Using UPET at the PET-OMat-S level, I search 8 indium vacancies for a defect formation energy of 2.20 eV, with a tolerance of 0.20 eV, calculating one candidate at a time. The table gives the maximum shift of a host atom of every candidate, as obtained in earlier calculations.

```
candidate,crystal structure,defect,max. shift of a host atom (Å)
In2PN,R3m,"In vacancy (next to 1 N), cell of 27 atoms",1.52
GaInCdO4,Imma,"In vacancy, cell of 27 atoms",0.19
Al3In5N8,Cm,"In vacancy (site 3 of 5), cell of 31 atoms",0.21
AlInSbAs,P3m1,"In vacancy (next to 4 As), cell of 35 atoms",0.26
Al3Ga3In2N8,Pm,"In vacancy (site 1 of 2), cell of 31 atoms",0.18
GaIn2SbP2,P3m1,"In vacancy (next to 1 P and 3 Sb), cell of 23 atoms",0.57
Al3In3P2N4,P3m1,"In vacancy (site 2 of 3), cell of 35 atoms",0.61
GaInP2,P3m1,"In vacancy, cell of 35 atoms",0.35
```

For indium vacancies, earlier results indicate that the defect formation energy is mostly lower where the maximum shift of a host atom is larger. This guides my choice. I start with the In vacancy in Al3In5N8, whose defect formation energy comes out as 5.72 eV. Since the value is too high, the next candidate should have a larger maximum shift of a host atom. I take the In vacancy in Al3In3P2N4 (0.61 Å), which yields -0.51 eV. The last two results, joined by a straight line, place the target at a maximum shift of a host atom of roughly 0.44 Å. I take the In vacancy in GaInP2, whose maximum shift of a host atom of 0.35 Å is closest, and obtain 3.65 eV. From a linear estimate based on the last two results, I expect the target near a maximum shift of a host atom of 0.44 Å. The nearest remaining candidate is the In vacancy in GaIn2SbP2, at 0.57 Å, which yields 0.98 eV. I conclude the search after four runs without finding the wanted crystal. The search rule, together with the computed values, places the required maximum shift of a host atom between 0.35 Å and 0.57 Å, and none of the candidates not yet tried lies there. Of all results, the value for the In vacancy in GaIn2SbP2, 0.98 eV, came closest.